Selecting from crystals of space group Pmma by density of states near the Fermi level

Among 11 crystals of space group Pmma, a crystal with a density of states near the Fermi level of 0.36 states/eV per atom, within 0.03 states/eV per atom, is sought. Candidates are calculated one after another with r2SCAN, using VASP 6.6.1.

The following table lists the candidates with their previously known mean atomic mass.

| candidate | mean atomic mass (u) |
|---|---|
| ZrWN2 | 75.77 |
| GeSn | 95.67 |
| TiPt | 121.47 |
| TiPtSi2 | 74.78 |
| NbWAsC | 90.92 |
| Ti2SiGe | 49.11 |
| NbHg | 146.75 |
| AgMo | 101.91 |
| NbWCO | 76.19 |
| NbRh | 97.91 |
| VPt | 123.01 |

For crystals of space group Pmma, the density of states near the Fermi level is mostly higher where the mean atomic mass is higher, according to earlier results. This relation informs the selection.

The first crystal taken up is NbHg, and its density of states near the Fermi level is found to be 0.77 states/eV per atom. Because the result lies above the target, the choice falls on a crystal with a lower mean atomic mass, namely AgMo (101.91 u). The calculated value is 0.77 states/eV per atom. As the value is too high, a candidate with a lower mean atomic mass is selected, namely TiPtSi2, with 74.78 u. Its result is 0.46 states/eV per atom. This is above the target, so a crystal with a lower mean atomic mass is taken next. The choice is Ti2SiGe, whose mean atomic mass is 49.11 u, and it gives 0.38 states/eV per atom. This lies within the tolerance, and the crystal is accordingly the one being looked for.